## Which of the films with (110) faces has the surface energy I want?

I had 8 films with (110) faces and wanted one with a surface energy of 0.538 J/m², give or take 0.010 J/m². Using CHGNet 0.3.0+D3(BJ) in the chgnet package, I calculated the surface energy for one candidate after another.

Here is the mean nearest-neighbour distance of each candidate, as found in earlier calculations.

| candidate | crystal structure | film | mean nearest-neighbour distance (Å) |
|---|---|---|---|
| GaP(110) | zinc blende | 9.6 Å | 2.336 |
| MgSiAs2(110) | I-42d | 12.6 Å | 2.389 |
| LiAgTe(110) | half-Heusler | 9.2 Å | 2.765 |
| ZnSe(110) | zinc blende | 8.0 Å | 2.419 |
| AlSb(110) | zinc blende | 13.1 Å | 2.631 |
| Sc2Si2O7(110) | C2/m | 15.1 Å | 1.714 |
| BeSe(110) | zinc blende | 3.6 Å | 2.103 |
| TaBiO4(110) | I4_1/amd | 8.0 Å | 1.941 |

In earlier results for films with (110) faces, a larger mean nearest-neighbour distance is mostly paired with a lower surface energy. I used that pattern to decide which candidate to try.

The search opens with BeSe(110), whose surface energy turns out to be 0.703 J/m². The result is above the target, so I picked MgSiAs2(110), whose mean nearest-neighbour distance is larger at 2.389 Å. It gives 0.669 J/m². The value is too high, so the next candidate has a larger mean nearest-neighbour distance: AlSb(110), at 2.631 Å, giving 0.534 J/m². With this, the search is over: this crystal is the one I was after.